Which of these 16 crystals that contain antimony has a Young's modulus of 52.3 GPa, within 1.0 GPa? I answered this with PET-OMAD-S calculations in UPET 0.3.1, one candidate after another. For reference, here is the volume per atom of every candidate from earlier calculations.

```
candidate     structure  volume per atom (Å³)
Al3SbAs2           Imm2                  24.8
Ga3InB2Sb6         P3m1                  25.5
Ga4Sb2AsP           R3m                  24.8
In5SbAsP3           R3m                  27.6
AlIn3Sb3As         Amm2                  31.5
LiCuSb           P6_3mc                  17.4
Al2SbAs              Cm                  25.9
AlGa3Sb4            R3m                  28.7
Al3Ga2Sb2As3         Cm                  25.2
Mg4AgPd3Sb4       P-43m                  21.0
GaIn4Sb4P          Imm2                  31.2
In3SbAsP           P3m1                  29.2
Al2SbP             R-3m                  19.1
Ga2In4Sb5As        P3m1                  31.5
TaNb3Sb4           Pmm2                  20.7
In8SbAs6P          Pmm2                  28.6
```

For crystals that contain antimony, earlier results suggest that the Young's modulus is mostly lower when the volume per atom is larger. I pick the next candidate with this in mind.

1. My first calculation is for Al3SbAs2. The result is 86.0 GPa.
2. The result is too high. Next is GaIn4Sb4P, whose volume per atom is larger at 31.2 Å³, and it gives 51.7 GPa.

That matches the target of 52.3 GPa, so the search ends here after two runs.